Locating the biaxial strain in the (100) plane at which SnO2 (rutile) attains a required minimum optical phonon frequency

This section describes a search for the biaxial strain in the (100) plane at which the calculated minimum optical phonon frequency of SnO2 (rutile) equals 128.86 cm⁻¹ within 0.70 cm⁻¹. All runs used HSE06 as implemented in the unnamed plane-wave code. Runs are available at -0.75, 0, +0.75 and +1.5 % and at no other settings.

The initial setting of -0.75 % results in 125.74 cm⁻¹.

Since the first run was made at an extreme setting and the value obtained was too low, the remaining settings all lie on one side. Of these, +0.75 % is the next, and it gives 133.94 cm⁻¹.

A linear estimate based on the last two points places the target near -0.18 %. We therefore ran at 0 %, the closest setting available, and obtained 129.18 cm⁻¹.

With the target of 128.86 cm⁻¹ now matched within the tolerance, the search ends after three runs.